Band gap of WMoO6 (P4/n) as a function of strain along [100] under uniaxial stress

This search varies the strain along [100] under uniaxial stress for WMoO6 (P4/n). The target is a band gap of 0.85 eV, give or take 0.01 eV. The calculations use PBEsol in Quantum ESPRESSO 7.5. Runs are possible only at -2, -1, 0, +1 and +2 %.

We start at 0 %. The result is 0.77 eV. The value is below the target. The direction is not yet known, so a second run follows at +1 %. It gives 0.72 eV. Drawing a straight line through the last two results gives about -1.6 %. The nearest setting we can use is -2 %. There the value is 0.85 eV. This result meets the target. The search stops after three runs.

Here are the runs described above, listed in the order made.

```
strain (%)  band gap (eV)
0                    0.77
1                    0.72
-2                   0.85
```